At which pressure does the volume per atom of Co4RuSi10 (C2/m) come to 12.88 Å³, within 0.03 Å³? We answer this with WC calculations in SIESTA. Calculations are available only at 0, 2, 4 and 8 GPa.

The calculation at 8 GPa, the starting point, gives 12.50 Å³.

The value so far is too low. Since pressure lowers the volume per atom, the next run used 2 GPa, which gave 12.88 Å³. This value falls within the tolerance, and no further runs are needed.